At which strain along [0001] under uniaxial stress does the volume per atom of Nb4MnS8 (P6_3/mmc) reach 17.048 Å³, within 0.030 Å³? Calculations with PBEsol in the unnamed code are used to find out. The available settings are limited to -3, -2, -1 and 0 %.

The search opens with a run at 0 %. The result is 17.101 Å³.

So far the result is too high, and stretching a crystal usually gives it more volume. That points to -2 %, and the run there gives 16.812 Å³.

The target lies between the results at -2 % and 0 %, so the next run is at -1 %, between the two. It gives 16.962 Å³.

Between -1 % and 0 %, two adjacent settings, the result passes 17.048 Å³, yet neither one lands within tolerance. The nearest is 0 %, giving 17.101 Å³. A linear estimate places the crossing near -0.4 %.